The target is a mean nearest-neighbour distance of 2.4899 Å, within 0.0300 Å, among 13 crystals that contain cobalt. Each candidate is calculated separately with PBEsol in VASP. The candidates and their known mean atomic mass are as follows:

```
candidate   structure  mean atomic mass (u)
Co3PtGeS2        R-3m                    73
CdCoTe2            Cm                   107
TiTa2Co9       P4/mmm                    78
FeCo5            P2/m                    58
Co2AgSn         F-43m                    86
Co6PtRuC2      P4/mmm                    67
Zr6AlGaCo         P-6                    78
Li2FeCoO4        C2/m                    24
CoRh             P2/m                    81
Fe2CoPdB2          Cm                    50
Fe2Co4AgSi       R-3m                    60
CoNi3Si8        Pm-3m                    38
NbCo4Mo         F-43m                    71
```

Earlier results for crystals that contain cobalt show that those with a higher mean atomic mass mostly have a larger mean nearest-neighbour distance. This guides the choice. The first candidate is Co3PtGeS2, with a mean nearest-neighbour distance of 2.2598 Å. The value is too low, so Co2AgSn is tried next for its higher mean atomic mass of 86 u. It gives 2.6574 Å. By a straight line through the last two points, the target lies at a mean atomic mass near 81 u. The closest candidate left, CoRh at 81 u, yields 2.5216 Å. The value is too high, so TiTa2Co9 is tried next for its lower mean atomic mass of 78 u. It gives 2.5080 Å. The search therefore ends here with the crystal sought.